Task: find the pressure at which K4CdAs2 (R-3m) has a minimum direct gap of 1.139 eV ± 0.030 eV, using PBEsol in SIESTA. The calculations use structures relaxed previously with r2SCAN. You can run the calculation at 0, 2, 4 and 6 GPa, but at no other setting.

The first run, at 0 GPa, gives 0.738 eV.

The first run used an end setting of the range and its result was too low, so only settings on one side remain. The next is 4 GPa, which gives 1.081 eV.

Right direction, too small a step. The next run is further on, at 6 GPa, and gives 1.209 eV.

No setting reaches the target 1.139 eV within the tolerance. The target lies between the results for the neighbouring settings 4 GPa and 6 GPa, and the closer one is 4 GPa with 1.081 eV. Linear interpolation puts the target at about 4.9 GPa.

The table lists all runs described above in the order in which they were made.

| pressure (GPa) | minimum direct gap (eV) |
|---|---|
| 0 | 0.738 |
| 4 | 1.081 |
| 6 | 1.209 |